Target: in-plane stress of -5.27 GPa for ScZnAlO4 (R3m), within 0.70 GPa. Setting to vary: biaxial strain in the (0001) plane. Calculations with rigid-ion Morse in LAMMPS 22 Jul 2025. We can compute at -2, -1, +1 and +2 % and at no other settings.

Started at +1 %. Result: 2.87 GPa. -1 % is next, because more stretching needs more tensile stress and the value so far is too high. It gives -3.15 GPa.

From a straight line through the last two results: about -1.7 %. Nearest setting, -2 %, gives -6.63 GPa. No setting meets the target. The target of -5.27 GPa lies between the results for -2 % and -1 %. Neither result is within the tolerance. The closest is -2 %, with -6.63 GPa. A straight line between the two results reaches -5.27 GPa at about -1.6 %.